For AuBr (P4_2/ncm), find the biaxial strain in the (001) plane that gives a minimum direct gap of 1.598 eV, within 0.008 eV. Method PBE+D3(BJ), program VASP. Settings other than -1.6, -0.8, 0, +0.8 and +1.6 % cannot be run.

First run at 0 %: 1.522 eV.

The value is below target. One run does not show which way to go, so +0.8 % is tried next, giving 1.559 eV.

A straight line through the last two results points to about +1.64 %. +1.6 % is the nearest setting and gives 1.596 eV.

That meets the target of 1.598 eV within tolerance after three runs. Search complete.